This part asks at which biaxial strain in its plane the work function of TaS2 (single layer) comes to 5.948 eV, with a tolerance of 0.005 eV. To answer this, calculations were run with PBE in CP2K 2026.2. Calculations can only be carried out at the following settings: -1.5, -0.75, 0, +0.75 and +1.5 %.

The search starts at 0 %, where the result is 5.970 eV. This is higher than the target. To see which direction helps, a second run is made at +0.75 %, with a result of 5.993 eV. Following a straight line through the last two points, the target should be reached at about -0.72 %. At -0.75 %, the closest setting available, the result is 5.947 eV. This meets the target of 5.948 eV within the tolerance, and the search ends.

The following table gathers every run from this section, listed in the order they were made.

```
strain (%)  work function (eV)
0                        5.970
0.75                     5.993
-0.75                    5.947
```